### Finding the biaxial strain in the (100) plane that gives BeO (P4_2/mnm) a prescribed onset of strong absorption

The onset of strong absorption of BeO (P4_2/mnm) is to be brought to 7.923 eV, with a tolerance of 0.020 eV, by varying the biaxial strain in the (100) plane. All values are obtained from HSE06+BSE calculations in VASP 6.6.1. Prior to these calculations, each crystal structure was relaxed with HSE06. Calculations can be carried out at the following settings only: 0, +1, +2 and +3 %.

A first run is made at 0 %, and a value of 8.366 eV is obtained. The value from the first run, made at a limiting setting, is too high. The search is thus confined to one side, and +1 % is tried next, giving 8.220 eV. The linear estimate from the last two runs is about +3.0 %. Since +3 % is the nearest available setting, it is chosen, and it gives 7.910 eV. Since this lies within the tolerance, no further run is needed.